**Tuning the lattice parameter c of GaB5P2N4 (Cm) by pressure**

The question is at which pressure the lattice parameter c of GaB5P2N4 (Cm) comes to 8.7604 Å to within 0.0300 Å. It is answered by calculations with PBE+D3(BJ) in VASP 6.6.1. Only the settings 0, 0.5, 1 and 2 GPa are available for the calculations.

At 0 GPa the first result is 9.0209 Å.

The current result is too high. It is known that pressure usually shortens the lattice parameters, so the search moves to 0.5 GPa, where the value is 8.8812 Å.

Estimate (straight line through the last two runs): about 0.93 GPa. Next run at 1 GPa, nearest available. Result: 8.7629 Å.

With this result inside the tolerance, the search is concluded.